The question is which of 9 crystals of four elements has a minimum direct gap of 0.649 eV, within 0.020 eV. Candidates were calculated one after another with LDA using FLEUR. Relaxation of the crystal structures had been carried out with rVV10 before these calculations.

For all candidates, the mean atomic mass is known in advance, as listed below.

| candidate | mean atomic mass (u) |
|---|---|
| SnBiSbS4 (R3m) | 83 |
| GeSnTeSe (R3m) | 99 |
| ScGe2SbSe5 (P3m1) | 79 |
| W3MoSe2S6 (P3m1) | 83 |
| PbAs2Te2S2 (R-3m) | 97 |
| SrCdPF (P4/nmm) | 63 |
| Pb4TeSeS2 (Pm) | 137 |
| CaAlSiH (P3m1) | 24 |
| GeBi3SbS7 (P3m1) | 87 |

For crystals of four elements, earlier results indicate that the minimum direct gap is mostly smaller where the mean atomic mass is higher. This was taken into account when the candidates were chosen.

For Pb4TeSeS2, the first candidate, the calculation gave 0.433 eV. This result is too low, so a candidate with a lower mean atomic mass was taken next: GeSnTeSe, with a mean atomic mass of 99 u. It gave 0.465 eV. Too low a result led to the choice of a crystal with a lower mean atomic mass, namely SnBiSbS4 (83 u), which yielded 0.432 eV. For SnBiSbS4, the value departed from the target, showing that the mean atomic mass is not all that matters. The search went on. As the value fell short of the target, ScGe2SbSe5, whose mean atomic mass is lower at 79 u, was calculated next and gave 0.653 eV. The result matches the target of 0.649 eV, and the search among the crystals was ended.